# The mean nearest-neighbour distance of crystals that contain gallium: a search for a given value

Among 15 crystals that contain gallium, a crystal with a mean nearest-neighbour distance of 2.4860 Å, within 0.0300 Å, was sought. Candidates were calculated one after another with PBEsol in VASP. For all candidates, the mean atomic mass had already been established. It is listed below.

```
candidate            mean atomic mass (u)
Y6AlGaN8 (C2/m)                      46.4
Ga4Ag3 (Amm2)                        86.1
Y2Sc2Ga3N7 (Imm2)                    41.1
Ga2In3As2P3 (R3m)                    72.7
ScGaO3 (R3m)                         32.5
Ga7BN8 (Pm)                          38.2
Al6Ga (C2/m)                         33.1
Sc7GaN8 (P-6m2)                      31.0
Sr2TaGaO6 (P4/mbm)                   52.2
Al2GaSb2As (P3m1)                    73.7
Ga2In6SbAs7 (Amm2)                   92.2
Li8AlGa3Rh4 (P-43m)                  44.0
GaIn3Sb3As (Aem2)                   106.8
Ga3BiAsP (Imm2)                      87.3
YScGaAu (P4_2/mmc)                  100.1
```

The choice was guided by earlier results for crystals that contain gallium, in which a higher mean atomic mass mostly went with a larger mean nearest-neighbour distance.

Starting with Ga7BN8, the mean nearest-neighbour distance was found to be 1.8251 Å.

This was too low, so a crystal with a higher mean atomic mass was tried next: Ga3BiAsP, with a mean atomic mass of 87.3 u. It gave 2.4760 Å.

The calculation for Ga3BiAsP gave 2.4760 Å, which met the target of 2.4860 Å after two runs.